# Candidates among crystals that contain silicon for a specified density

I search 12 crystals that contain silicon for a density of 4.503 g/cm³ ± 0.200 g/cm³, calculating one candidate after another with vdW-DF-cx in SIESTA 5.4.2. The table shows the mean atomic mass, which is known for all candidates.

| candidate | mean atomic mass (u) |
|---|---|
| Si3GeO8 (Pmmm) | 23.7 |
| Ni4SiGe3 (Pm) | 60.1 |
| TiSiSnC (Pmm2) | 51.7 |
| TiTaSi2 (Cmmm) | 71.2 |
| TaSiC2 (R3m) | 58.3 |
| TiNi3Si3Ge (Pm) | 47.6 |
| VSi2 (I4/mmm) | 35.7 |
| YRu3Si2 (P6/mmm) | 74.7 |
| NaSi (C2/c) | 25.5 |
| SiC (wurtzite) | 20.0 |
| SiSe2 (Ibam) | 62.0 |
| Si2Ge2Se7S (Cm) | 65.5 |

I rely on a trend from earlier results for crystals that contain silicon: those whose mean atomic mass is higher mostly have a density that is higher.

I start with TiTaSi2, which gives 7.798 g/cm³.

Above the target, so the next candidate should have a lower mean atomic mass. VSi2, at 35.7 u, gives 4.628 g/cm³.

That puts it within the tolerance of the target, so this is the crystal sought, found after two runs.